The surface energy is to be 0.66 J/m², within 0.03 J/m², for one of 14 films that contain selenium. Candidates are calculated singly with PET-MAD-S 1.6, using UPET. From earlier calculations, the mean nearest-neighbour distances of the candidates are as follows.

```
candidate         crystal structure    film  mean nearest-neighbour distance (Å)
GaAgSe2(110)                  I-42d   8.4 Å                                 2.43
Cd3Se2S(100)                   Imm2   4.3 Å                                 2.50
TlBiTeSe(11-20)                 R3m   4.4 Å                                 2.84
HgSe(11-20)                wurtzite   6.5 Å                                 2.62
Ru2SnSeS2(010)                   Pc  12.0 Å                                 2.35
Hg3SeS2(010)                     Cm   6.3 Å                                 2.53
SnPbSeS(11-20)                  R3m   4.2 Å                                 2.68
GaInSe2(110)                 P4/mmm   8.6 Å                                 2.80
Cd4HgTe4Se(100)                Imm2   6.8 Å                                 2.73
Zn5Se2S3(11-20)                 R3m   5.7 Å                                 2.31
SnPb4Se5(11-20)                R-3m   4.4 Å                                 2.80
PtTeSe(11-20)                  P3m1   9.8 Å                                 2.51
Zn2Cd3TeSe4(010)                 Cm   4.3 Å                                 2.48
Nb5Se2S2(001)                  C2/m   6.9 Å                                 2.54
```

For films that contain selenium, earlier results show the surface energy is mostly lower where the mean nearest-neighbour distance is larger. That points the way.

We begin with PtTeSe(11-20), which gives 0.98 J/m². Above target, so the next candidate has a larger mean nearest-neighbour distance. This is SnPbSeS(11-20), at 2.68 Å, giving 0.16 J/m². Since the value falls short of the target, we choose a smaller mean nearest-neighbour distance: Hg3SeS2(010) (2.53 Å), which gives 0.25 J/m². Conclusion: the search, which took three runs, did not turn up a suitable crystal. By the guiding rule and the values obtained, the mean nearest-neighbour distance ought to lie between 2.51 Å and 2.53 Å. No untried candidate is in that range. The result nearest to it came from PtTeSe(11-20), at 0.98 J/m².